# Locating the share of Zn replaced by Hg at which ZnS (zinc blende) reached the desired lattice parameter a

In this section, the share of Zn replaced by Hg was sought at which the lattice parameter a of ZnS (zinc blende) reached 5.7786 Å to within 0.0300 Å. The runs were made with r2SCAN in VASP 6.6.1. Only the settings 0, 25, 50, 75 and 100 % were open to calculation.

The search began at 100 %, where the value came out at 5.9381 Å. The first run used the extreme setting at one end of the available range, and its value was already too high. Only settings on one side of it could therefore bring the value down, and the next run used 75 %, which gave 5.7943 Å. It fell within the tolerance, so the search stopped at this point.